For Rb2KInF6 (Fm-3m), the biaxial strain in the (001) plane is sought at which the band gap equals 5.33 eV, within 0.01 eV. Calculations with PBEsol, carried out in GPAW, provide the answer. It should be understood that results can be obtained solely at 0, +1.2, +2.4 and +3.6 %.

At 0 %, the starting point, the result is 5.39 eV. The next run uses +1.2 % and gives 5.33 eV. It was chosen because the first run, at a setting at one end of the range, had given a value that was too high, which left only settings on one side. It agrees with the target of 5.33 eV within the tolerance, which concludes the search.